The task is to find, among 11 crystals of space group R3m that contain platinum, one whose volume per atom equals 12.1 Å³ within 0.2 Å³. Calculations with LDA in VASP 6.6.1 are done one candidate at a time. We already know the mean atomic mass of all candidates. It is listed below.

```
candidate	mean atomic mass (u)
SrCaPt3O8	65
PdPtS2	91
CaMgPt3O8	60
AgPtRu3	121
CaPt3PbO8	74
Fe4CoNiPt2	91
NiPtS2	79
NiPtTe2	127
AgPtIr3	176
BaCaPt3O8	69
Pt4Si3Ge	117
```

Earlier results suggest a rule that holds for crystals of space group R3m that contain platinum. Where the mean atomic mass is higher, the volume per atom is mostly larger as well. We follow this rule in choosing candidates. A first calculation, for AgPtRu3, gives a volume per atom of 14.1 Å³. The value is too high. A lower mean atomic mass is called for, so PdPtS2 comes next (91 u). The result is 16.7 Å³. This result for PdPtS2 runs against the rule of thumb. Other factors besides the mean atomic mass play a part. The search proceeds. To lower the result, the search moves to a lower mean atomic mass, choosing CaMgPt3O8 (60 u). Its result is 12.1 Å³. This is the crystal we were looking for.